At which pressure does the Fermi velocity of MgB2 (P6/mmm) reach 8.67 ×10⁵ m/s, within 0.01 ×10⁵ m/s? We answer this with PBE calculations in CP2K. Settings available for runs: 0, 3, 6 and 9 GPa. Intermediate values are not covered.

A first run at 3 GPa yields 8.61 ×10⁵ m/s. The value is too low. With a single point the direction is unclear, so we try 0 GPa, which gives 8.56 ×10⁵ m/s.

A straight line through the two latest runs hits the target near 6.6 GPa, so the next run is at 6 GPa. It gives 8.67 ×10⁵ m/s. This meets the target of 8.67 ×10⁵ m/s within tolerance, and the search ends after three runs in total.